# Mean nearest-neighbour distance of Ga5SbAs4 (R3m) as a function of strain along [0001] under uniaxial stress

This section searches for the strain along [0001] under uniaxial stress that gives Ga5SbAs4 (R3m) a mean nearest-neighbour distance of 2.5272 Å, with a tolerance of 0.0020 Å. All runs use GFN1-xTB, as implemented in tblite. Calculations are available only at -2.4, -1.2, 0, +1.2 and +2.4 %.

The search begins at 0 %, with a result of 2.5091 Å. So far the value is too low. The next setting, +1.2 %, is chosen on the side indicated by the fact that stretching a crystal usually moves its atoms apart, and it gives 2.5222 Å. Moving further in the same direction, to +2.4 %, gives 2.5286 Å. The result lies within the tolerance, so the search stops here. Exactly 2.5272 Å would require about +2.14 %, as interpolation between the runs shows.